### Screening crystals that contain germanium for a set value of maximum zone-centre phonon frequency without LO shift

Which of 13 crystals that contain germanium has a maximum zone-centre phonon frequency without LO shift of 286 cm⁻¹, within 20 cm⁻¹? The maximum zone-centre phonon frequency without LO shift is calculated with PBE in VASP 6.6.1, one candidate at a time. For each candidate, the volume per atom is already available from previous calculations.

```
candidate  structure  volume per atom (Å³)
HfSiGe2O8         C2                  18.0
SiGe3           P3m1                  22.9
TaGe       NiAs type                  17.0
MgGeN2        Pna2_1                  12.1
TiGe       NiAs type                  18.1
Li2GeO3       Cmc2_1                  11.0
GeS              R3m                  21.0
Ge3Sn          P-4m2                  26.9
Si3GeSn2        Imm2                  25.9
FeCo2Ge      Heusler                  11.8
HfGeO4        P2_1/c                  11.2
SiGe       NiAs type                  18.3
GeSnSe2           Cm                  26.0
```

In earlier results for crystals that contain germanium, the volume per atom and the maximum zone-centre phonon frequency without LO shift mostly move in opposite directions: a larger volume per atom comes with a lower maximum zone-centre phonon frequency without LO shift. The search uses this. The search starts with Li2GeO3, which gives 760 cm⁻¹. The result exceeds the target. The next candidate should have a larger volume per atom, and GeS, at 21.0 Å³, is chosen. It yields 208 cm⁻¹. A straight line through the two most recent points reaches the target at a volume per atom of roughly 19.6 Å³. The nearest candidate left is SiGe, at 18.3 Å³, and its result is 253 cm⁻¹. The last two results, taken on a straight line, point to a volume per atom near 16.3 Å³. The next candidate is therefore TaGe, at 17.0 Å³, which gives 274 cm⁻¹. TaGe gives 274 cm⁻¹ and satisfies the requirement. In total, four runs were made.